### Finding the biaxial strain in the (110) plane that gives Ba2Zr6BCl17 (I4/m) a chosen density

Calculations with PBEsol in GPAW seek the biaxial strain in the (110) plane at which the density of Ba2Zr6BCl17 (I4/m) equals 3.661 g/cm³, within 0.010 g/cm³. Calculations are available only at -2.4, -1.2, 0, +1.2 and +2.4 %.

The search starts at 0 %. This gives 3.693 g/cm³. The result so far was too high. Since stretching a crystal usually lowers its density, the next run used +2.4 %. It gave 3.578 g/cm³. By a linear estimate, the target lies at about +0.7 %. The run is made at +1.2 %, the nearest possible setting. It yields 3.635 g/cm³. No available setting met the tolerance. The target of 3.661 g/cm³ lies between the results for 0 % and +1.2 %, but neither is close enough. The closer result came from +1.2 %, with 3.635 g/cm³. A straight line between the two results reaches 3.661 g/cm³ at about +0.7 %.